Picking one of the crystals of three elements by its band gap

Which of these 10 crystals of three elements has a band gap of 0.4 eV, within 0.1 eV? To find out, I calculate the band gap for one candidate at a time with PW91 in Quantum ESPRESSO 7.5.

For reference, these are the mean nearest-neighbour distances of the candidates, known from earlier calculations:

| candidate | mean nearest-neighbour distance (Å) |
|---|---|
| MgSnAs2 (I-42d) | 2.643 |
| Ga2AsP (P-4m2) | 2.420 |
| ZrTiC2 (P4/mmm) | 2.265 |
| GeSnO3 (cubic perovskite) | 2.193 |
| PbTiO3 (P4mm) | 1.989 |
| KBiO3 (cubic perovskite) | 2.313 |
| MgCuSn (half-Heusler) | 2.703 |
| TiNbSi2 (Pmmm) | 2.601 |
| Cd2TeS (P3m1) | 2.640 |
| Mg2SiO4 (spinel) | 1.796 |

For crystals of three elements, earlier results suggest that the mean nearest-neighbour distance and the band gap mostly move in opposite directions: a larger mean nearest-neighbour distance tends to mean a smaller band gap. I chose the candidates with this in mind.

First came Mg2SiO4. Its band gap came out at 4.8 eV. That is too high, so the next candidate has a larger mean nearest-neighbour distance: MgSnAs2, with 2.643 Å. It gave 0.4 eV. That matches the target of 0.4 eV within the tolerance, so this is the crystal I was looking for. It took two runs to find it.